Selection of a crystal by band gap from crystals that contain tin

Which of 13 crystals that contain tin had a band gap of 3.1 eV, to within 0.2 eV, was determined by calculating one candidate at a time with HSE06@PBE in GPAW. The geometries used here came from an earlier relaxation with PBEsol. The known values of mean atomic mass for the candidates were:

```
candidate             mean atomic mass (u)
Cs2Sn2Br3Cl3 (P-4m2)                    85
SrCaSn2O6 (I-42m)                       46
SnSiO4 (P-6m2)                          35
GeSnSe4 (I-4)                           85
SrCaSn (Pnma)                           82
SrCaSnPbO6 (I-4)                        55
HfSnS4 (Imma)                           71
Cd4Si2GeSnN8 (P1)                       51
Si5Ge6Sn (C2)                           58
WSnO5 (Pmm2)                            55
Si2SnO6 (C2)                            30
ZrHfSn2O6 (P4/mmm)                      60
CdSnO3 (R32)                            56
```

The choice of candidates followed earlier results for crystals that contain tin, in which a higher mean atomic mass mostly came with a smaller band gap.

1. The search started with Cs2Sn2Br3Cl3, for which the result was 0.8 eV.
2. This was too low, so a crystal with a lower mean atomic mass came next: SrCaSnPbO6, with 55 u. It gave 2.1 eV.
3. From the last two results, a straight line gave a mean atomic mass of roughly 32 u for the target. Si2SnO6, with 30 u, was nearest among those left and gave 5.2 eV.
4. A straight line through the last two results put the target at a mean atomic mass of about 47 u. Of the remaining candidates, SrCaSn2O6 (46 u) came nearest and gave 3.7 eV.
5. Following a straight line through the two latest results, the target lay at a mean atomic mass of about 52 u. Cd4Si2GeSnN8, at 51 u, was the nearest of those left and gave 2.2 eV.

The search was stopped at this point. Judged by the results and by the rule behind the search, the crystal sought should have had a mean atomic mass from 46 u to 51 u. None of the untried candidates lay within these bounds. The closest value recorded, 3.7 eV, belonged to SrCaSn2O6.